# Picking out one of the films with (10-10) faces by its surface energy

The task is to pick, from 14 films with (10-10) faces, one with a surface energy of 2.3 J/m², allowing 0.1 J/m² either way. The surface energy of each candidate is calculated with PBE in Quantum ESPRESSO 7.5, one at a time.

Earlier calculations already give the mean nearest-neighbour distance of each candidate, as listed in the following table.

| candidate | crystal structure | film | mean nearest-neighbour distance (Å) |
|---|---|---|---|
| Ti2O(10-10) | CdI2 type | 10.3 Å | 2.081 |
| CoRh(10-10) | R-3m | 3.8 Å | 2.467 |
| TiPdGe(10-10) | P-62m | 3.8 Å | 2.574 |
| NaHg2(10-10) | P6/mmm | 9.0 Å | 3.171 |
| Co(10-10) | hcp | 6.5 Å | 2.435 |
| CoCu(10-10) | P-3m1 | 8.7 Å | 2.454 |
| Pb3Te2S(10-10) | P-3m1 | 11.7 Å | 3.000 |
| ZnCo(10-10) | P6/mmm | 15.5 Å | 2.453 |
| HgS(10-10) | wurtzite | 7.4 Å | 2.506 |
| ScGaN2(10-10) | R-3m | 4.5 Å | 1.943 |
| InAs(10-10) | wurtzite | 3.8 Å | 2.642 |
| Al2Si(10-10) | CdI2 type | 7.4 Å | 2.683 |
| Sc2InN3(10-10) | P-3m1 | 5.6 Å | 2.042 |
| MoGe(10-10) | P6/mmm | 15.6 Å | 2.629 |

A useful guide here comes from earlier results for films with (10-10) faces. In these, a larger mean nearest-neighbour distance is mostly found together with a lower surface energy, and we chose candidates accordingly.

The calculation for Sc2InN3(10-10), the first candidate, gives 2.6 J/m².

Since we are above the target, we look for a larger mean nearest-neighbour distance. For Ti2O(10-10) it is 2.081 Å, and the result is 2.6 J/m².

We need to bring the value down, so the next crystal should have a larger mean nearest-neighbour distance. We pick Co(10-10) (2.435 Å) and get 2.3 J/m².

With 2.3 J/m², Co(10-10) is a crystal that meets the target. That took three runs.